Which biaxial strain in the (0001) plane gives CoNiO2 (R-3m) the volume per atom we want?

For CoNiO2 (R-3m), which biaxial strain in the (0001) plane gives a volume per atom of 9.45 Å³, within 0.03 Å³? I find out by running HSE06 calculations in the unnamed plane-wave code. You can choose among 0, +1.2, +2.4 and +3.6 %, since these are the settings at which runs can be done.

I start at +3.6 % and get 9.97 Å³.

With the value too high, I look at what we know: stretching a crystal usually gives it more volume. This points me to +1.2 %, and that run gives 9.61 Å³.

By a straight line through the two most recent points, the target lies at about +0.1 %. At 0 %, the closest setting I can use, I get 9.43 Å³.

The result lies within the tolerance, so I am done after three runs.

The following table gathers the runs described above, listed in the order I ran them.

```
strain (%)  volume per atom (Å³)
3.6                         9.97
1.2                         9.61
0                           9.43
```